This example asks at which strain along [100] under uniaxial stress the volume per atom of SnPb4Se4S (I4mm) equals 28.44 Å³, to within 0.01 Å³. We answer it by calculations in VASP 6.6.1 with rev-vdW-DF2. Calculations are available only at the following settings: -1, -0.5, 0, +0.5 and +1 %.

The first run, at 0 %, gives 28.40 Å³. The value so far is too low. Since stretching a crystal usually gives it more volume, the next setting should lie on the side this indicates, so we try +1 %. It gives 28.48 Å³.

From a straight line through the two most recent results, the target lies at about +0.50 %. So the next run is at +0.5 %, the nearest available setting. It gives 28.44 Å³. The search therefore ends after three runs, since the result is within the tolerance.

The following table gathers every run from this section, in the order in which it was performed.

```
strain (%)  volume per atom (Å³)
0                          28.40
1                          28.48
0.5                        28.44
```